### Controlling the volume per atom of CoSi2 (fluorite) with the biaxial strain in the (001) plane

The question here is at which biaxial strain in the (001) plane the volume per atom of CoSi2 (fluorite) comes to 12.640 Å³, to within 0.020 Å³. Calculations with PET-MAD-S 1.6 in UPET are used to find it. Only the following settings can be computed: -1.6, -0.8, 0, +0.8 and +1.6 %.

The first run, at 0 %, gives 12.473 Å³. We know that stretching a crystal usually gives it more volume. With the current value too low, this points to +0.8 % as the next setting, and the run there gives 12.536 Å³. A linear estimate from the last two runs points to about +2.12 %. The nearest setting we can use is +1.6 %, and it gives 12.630 Å³. This is within the tolerance, so the search ends here.